**Finding a crystal with a set density among crystals of space group Cmmm that contain platinum**

Among 12 crystals of space group Cmmm that contain platinum, we look for one with a density of 10.32 g/cm³, within 0.20 g/cm³. The density is calculated with MACE-MPA-0 in MACE 0.3.16 for one candidate after another. We start from the mean atomic mass of the candidates, known in advance and given in the following table.

```
candidate,mean atomic mass (u)
Ni5Pt,81.4
Al6NiPt2Ru3,76.2
CdPt3O6,79.4
ZnPt3O6,74.7
CaPt3O6,72.1
Pt2PbO3,107.6
Fe3Ni2Pt,80.0
Fe7NiPt8,125.6
Fe5Pt,79.1
HgPt3O6,88.2
CoNiPt2,126.9
SrPt3O6,76.9
```

Earlier results for crystals of space group Cmmm that contain platinum show that those with a higher mean atomic mass mostly have a higher density. We use this to guide the choice.

1. Starting with HgPt3O6, we obtain 11.78 g/cm³.
2. This is too high, so we turn to a crystal with a lower mean atomic mass: CaPt3O6, whose mean atomic mass is 72.1 u. It gives 9.75 g/cm³.
3. The last two results, joined by a straight line, reach the target at a mean atomic mass of roughly 76.6 u. SrPt3O6, with 76.9 u, is the nearest candidate left, and its result is 10.03 g/cm³.
4. A linear estimate from the last two results points to a mean atomic mass of about 81.9 u. Of those left, Ni5Pt is nearest at 81.4 u. It gives 11.47 g/cm³.
5. A straight line through the last two results puts the target at a mean atomic mass of about 77.8 u. Among the crystals left, Fe5Pt comes nearest, with 79.1 u, and it gives 10.30 g/cm³.

That is close enough to the target of 10.32 g/cm³, so this crystal is our answer.